Matching a target surface energy within films with (311) faces

Using PET-OMat-S in UPET, I calculate the surface energy of one candidate at a time, looking among 10 films with (311) faces for a value of 0.82 J/m² within 0.07 J/m².

The table below lists the mean nearest-neighbour distance of every candidate, taken from earlier calculations.

```
candidate   crystal structure    film  mean nearest-neighbour distance (Å)
Ni3Si(311)         Cu3Au type   4.2 Å                                 2.25
Na2Te(311)       antifluorite   8.7 Å                                 2.95
LiAl3(311)         Cu3Au type  12.1 Å                                 2.77
NiAs2(311)           fluorite   8.8 Å                                 2.43
Co3Rh(311)         Cu3Au type   5.4 Å                                 2.43
Mg2Si(311)       antifluorite   5.7 Å                                 2.53
V(311)                    bcc   4.1 Å                                 2.32
Ag(311)                   fcc  12.5 Å                                 2.88
MnNi3(311)         Cu3Au type   5.3 Å                                 2.43
Ni(311)                   fcc   9.5 Å                                 2.42
```

Among films with (311) faces, a larger mean nearest-neighbour distance has mostly gone with a lower surface energy in earlier results. This guides which candidate I try next.

I start with MnNi3(311), which gives 2.46 J/m².

That is too high, so I turn to a crystal with a larger mean nearest-neighbour distance: Ag(311), at 2.88 Å. It gives 0.83 J/m².

That puts it within the tolerance of the target, so this is the crystal sought, found after two runs.